### A search of crystals of space group C2/m for a target maximum zone-centre phonon frequency without LO shift

This section shows how to search a set of 12 crystals of space group C2/m for a maximum zone-centre phonon frequency without LO shift of 168 cm⁻¹, within 20 cm⁻¹. The maximum zone-centre phonon frequency without LO shift of each candidate is calculated in turn with MACE-MPA-0+D3(BJ) in MACE. The table below lists the mean nearest-neighbour distance of each candidate, as known from earlier calculations.

| candidate | mean nearest-neighbour distance (Å) |
|---|---|
| Bi2Sb2Te3Se3 | 2.90 |
| HfSn2Se6 | 2.70 |
| Ca2TiPtO6 | 2.06 |
| AlInCu2O4 | 1.90 |
| In4Se3S | 2.61 |
| AsS2 | 2.19 |
| LaMg2TaO6 | 2.01 |
| Bi4Sb2Te9 | 3.06 |
| Bi4AsTe4Cl | 3.05 |
| Mg3Zn2Pb3S8 | 2.58 |
| ZnCdCl4 | 2.51 |
| Sb4Te3S3 | 2.78 |

It helps to know a trend seen in earlier results for crystals of space group C2/m: a larger mean nearest-neighbour distance usually comes with a lower maximum zone-centre phonon frequency without LO shift. We rely on this trend when picking candidates.

1. To begin with, we calculate HfSn2Se6 and find a maximum zone-centre phonon frequency without LO shift of 206 cm⁻¹.
2. Because this is too high, the next run is for Sb4Te3S3, a crystal with a larger mean nearest-neighbour distance (2.78 Å). It yields 238 cm⁻¹.
3. Contrary to the rule of thumb, Sb4Te3S3 moves the result away from the target. We should keep in mind that other factors besides the mean nearest-neighbour distance play a part. We are above the target, so we look for a larger mean nearest-neighbour distance. The choice falls on Bi2Sb2Te3Se3, with 2.90 Å, which gives 183 cm⁻¹.

The result for Bi2Sb2Te3Se3, 183 cm⁻¹, is close enough to the target of 168 cm⁻¹. In total, three runs were needed.